**Finding the biaxial strain in the (001) plane that gives Sc2BC2 (I4/mmm) the wanted volume per atom**

The aim is to locate the biaxial strain in the (001) plane for which Sc2BC2 (I4/mmm) has a volume per atom of 12.00 Å³, accurate to 0.03 Å³, and MACE 0.3.16 calculations at the MACE-MPA-0 level serve this purpose. It should be kept in mind that the available settings are limited to -0.75, 0, +0.75 and +1.5 %.

The search begins at 0 %, where the result is 11.67 Å³. The result so far was too low, and since stretching a crystal usually gives it more volume, the next run used +1.5 %, which gave 12.02 Å³.

As this result falls within the tolerance around the target of 12.00 Å³, the search stopped at this point. Interpolated between the runs, the setting for a value of precisely 12.00 Å³ is about +1.414 %.